### CdBr2 (single layer): setting the mean nearest-neighbour distance by varying the biaxial strain in its plane

At which biaxial strain in its plane does the mean nearest-neighbour distance of CdBr2 (single layer) come to 2.774 Å, within 0.001 Å? This was determined from PBEsol calculations in the unnamed plane-wave code. The available settings are limited to -0.75, 0, +0.75 and +1.5 %.

The first run, at 0 %, gives 2.768 Å.

The value so far is too low. Since stretching a crystal usually moves its atoms apart, the next run uses +1.5 %, which gives 2.780 Å.

From a straight line through the two most recent results, the target should be met near +0.75 %. The run was made at +0.75 %, the nearest possible setting, giving 2.774 Å.

The target of 2.774 Å is thus met within tolerance, and the search stops here.